This page tracks a search through 14 crystals of space group P2_1/c for a volume per atom of 24.1 Å³ within 0.6 Å³, with each candidate calculated separately in Quantum ESPRESSO 7.5 at the rev-vdW-DF2 level. Below, each candidate is shown with its mean atomic mass, known beforehand.

```
candidate  mean atomic mass (u)
AuCl3                      75.8
GePbS3                     75.2
GeSnS3                     57.5
GeSeS                      61.2
P2S3                       31.6
Ge2SeS                     64.1
GeBr4                      78.4
TlAuI4                    151.5
BiBr3                     112.2
InBr3                      88.6
SnBr4                      87.7
Ge3Cl8                     45.6
PdPtSe4                   102.9
InCl3                      55.3
```

Earlier results for crystals of space group P2_1/c show that those with a higher mean atomic mass mostly have a larger volume per atom, and this guides which candidate to try next.

Starting with InBr3, the volume per atom is 34.5 Å³.

Because the result is too high, we choose P2S3 next, whose mean atomic mass of 31.6 u is lower. Its value is 22.0 Å³.

Fitting a straight line through the two most recent results gives a mean atomic mass of about 41.2 u, and the nearest remaining candidate, Ge3Cl8 at 45.6 u, yields 24.3 Å³.

This crystal therefore fulfils the search, which ends after three runs.